We look for the strain along [001] under uniaxial stress that brings the band gap of ZrSi3O8 (Fmm2) to 5.216 eV within 0.006 eV, using PBE in SIESTA. Runs are possible at -3, -2, -1 and 0 %, and at no other setting.

The first run, at -2 %, gives 5.261 eV. This exceeds the target, and one point cannot tell the direction. A second run at -1 % gives 5.220 eV. With this run the target 5.216 eV is met within the tolerance. The search is complete after two runs.